At what strain along [111] under uniaxial stress does the density of Hf3TiN4 (Pm-3m) come to 12.19 g/cm³, within 0.01 g/cm³? Calculations with PBEsol in VASP answer this. Results are available solely for -1.2, 0, +1.2 and +2.4 %.

At 0 % the result is 12.17 g/cm³. The result is too low, and because stretching a crystal usually lowers its density, the correction points toward -1.2 %. The run there gives 12.22 g/cm³. Neither -1.2 % nor 0 %, adjacent among the available settings, gives a result within the tolerance of the target value, although the target of 12.19 g/cm³ lies between them. The best available is 0 %, at 12.17 g/cm³. The straight line joining the two results meets the target at about -0.5 %.